Selection by minimum direct gap within crystals of three elements

Which of 10 crystals of three elements has a minimum direct gap of 1.65 eV, to within 0.09 eV? To answer this, candidates are calculated one after another with PBE, using VASP. Earlier calculations give the following values of the formation energy for the candidates.

| candidate | structure | formation energy (eV/atom) |
|---|---|---|
| Mg2ZnS3 | P-3m1 | -1.11 |
| B2PN | P3m1 | -0.25 |
| LiZnF3 | Cmcm | -2.50 |
| Ta2PbO6 | R3 | -2.55 |
| Nb2PbO6 | R3 | -2.43 |
| GaInTe3 | Cc | -0.30 |
| Sc2GaN3 | Immm | -1.22 |
| LiAg3Br4 | C2/m | -0.68 |
| K6ZnTe4 | P6_3mc | -0.96 |
| Mn2CdO4 | Fddd | -1.53 |

The choice among the candidates draws on earlier results for crystals of three elements, in which those with a higher formation energy mostly have a smaller minimum direct gap. The search started from LiZnF3, for which the calculated minimum direct gap is 4.46 eV. As the value is too high, the search moved to a higher formation energy, taking GaInTe3 (-0.30 eV/atom). The outcome was 0.88 eV. A straight line through the last two results places the target at a formation energy of about -0.77 eV/atom. Of the remaining candidates, LiAg3Br4 comes nearest, at -0.68 eV/atom, and it gave 1.26 eV. Joining the last two results by a straight line gives a formation energy of about -1.07 eV/atom for the target. Among those left, Mg2ZnS3 (-1.11 eV/atom) is nearest, and its result was 2.11 eV. The last two results, taken on a straight line, point to a formation energy of approximately -0.88 eV/atom. This is best matched among the remaining crystals by K6ZnTe4, with -0.96 eV/atom. The result was 1.62 eV. This identifies the crystal sought, and no further candidates need to be examined.